## Biaxial strain in its plane needed for a given mean nearest-neighbour distance in TiSe2 (single layer)

This search varies the biaxial strain in its plane for TiSe2 (single layer). The target is a mean nearest-neighbour distance of 2.5516 Å, give or take 0.0020 Å. The calculations use PBEsol in GPAW 26.7.0. The settings available for runs are -3, -1.5, 0, +1.5 and +3 %, and no others.

At 0 %, the first run yields 2.5345 Å.

The current value is too low. The next setting follows from physics, because stretching a crystal usually moves its atoms apart. We choose +3 %. It yields 2.5528 Å.

The tolerance is met, so the search ends. It took two runs in total.

By interpolation, the value would be exactly 2.5516 Å at about +2.80 %.